I ask at which strain along [001] under uniaxial stress the density of PdPtSi2 (P2_1/m) reaches 10.08 g/cm³, within 0.01 g/cm³, and answer it with PBEsol calculations in VASP 6.6.1. The available settings are limited to -1.2, 0, +1.2 and +2.4 %. No other settings can be run.

Beginning with +2.4 %, I get 10.02 g/cm³. Because stretching a crystal usually lowers its density, a value that is too low tells me which side to search. I choose +1.2 % and obtain 10.05 g/cm³. From the last two runs, a straight line points to about 0.0 %. At 0 %, the nearest available setting, the result is 10.08 g/cm³. This is within the tolerance, so I stop here.

Below, in order of execution, are all the runs covered in this entry.

```
strain (%)	density (g/cm³)
2.4	10.02
1.2	10.05
0	10.08
```